## Finding the biaxial strain in the (0001) plane that gives Ti6CrAlC4 (P-6m2) its wanted volume per atom

The task: find the biaxial strain in the (0001) plane that gives Ti6CrAlC4 (P-6m2) a volume per atom of 12.491 Å³, within 0.020 Å³. We use MACE-MPA-0 in MACE. The available runs use -0.5, 0, +0.5 and +1 %, and nothing lies in between.

A first run at -0.5 % returns 12.439 Å³. At this point the value is too low. The next run uses +0.5 %, because stretching a crystal usually gives it more volume, and it gives 12.604 Å³. Drawing a straight line through the last two results, we expect the target at about -0.18 %. The closest setting we can use is 0 %, which yields 12.520 Å³. No available setting meets the target of 12.491 Å³. The neighbouring settings -0.5 % and 0 % bracket it, yet both miss the tolerance. Of the two, 0 % comes closest at 12.520 Å³, and a linear interpolation places the target near -0.18 %.